### A crystal with a chosen band gap among crystals that contain magnesium

Using G0W0@PBE in ABINIT, we calculate the band gap of 12 crystals that contain magnesium one after another until one reaches 1.3 eV within 0.2 eV. Before these calculations, the crystal structures are relaxed with LDA.

Each candidate's mean atomic mass, known in advance, appears in the table below.

```
candidate     structure  mean atomic mass (u)
MgZnO2            P-4m2                  30.4
MgZnO2           P4/mmm                  30.4
Mg3SeS2           P-3m1                  36.0
Mg2TeS             P3m1                  52.1
MgZnF4             Cmmm                  27.6
MgTe        zinc blende                  76.0
MgO         zinc blende                  20.2
MgTe           P6_3/mmc                  76.0
MgBe2N2           P-3m1                  14.1
MgHfO3             P4mm                  50.2
MgSnO3             P4mm                  38.2
LiMgBi     half-Heusler                  80.1
```

Among crystals that contain magnesium, a higher mean atomic mass mostly goes with a smaller band gap in earlier results. We use this trend to choose the next candidate.

A first calculation for MgBe2N2 gives 5.8 eV. To bring the value down, we select Mg2TeS, whose mean atomic mass of 52.1 u is higher, and obtain 2.9 eV. Since the result is too high, the next candidate has a higher mean atomic mass. For MgTe (zinc blende) (76.0 u), we obtain 3.9 eV. The calculation for MgTe (zinc blende) runs against the rule of thumb and moves away from the target, so factors besides mean atomic mass play a role. We continue. To bring the value down, we select LiMgBi, whose mean atomic mass of 80.1 u is higher, and obtain 1.4 eV. This crystal meets the requirement, and no further candidates need checking.